Strain along [0001] under uniaxial stress as a control on the maximum zone-centre phonon frequency without LO shift of MgZn3Se2S2 (P3m1)

Calculations with PBE in the unnamed code are used to determine the strain along [0001] under uniaxial stress at which MgZn3Se2S2 (P3m1) has a maximum zone-centre phonon frequency without LO shift of 367 cm⁻¹, to within 1 cm⁻¹. Calculations are available only at the following settings: -2.25, -1.5, -0.75 and 0 %.

The search opens with a run at -1.5 %, which gives 370 cm⁻¹. This is too high, and a single run does not show which way to go, so a second run is made at -0.75 %. It gives 367 cm⁻¹. With the result now inside the tolerance, the search ends. It required two runs in all.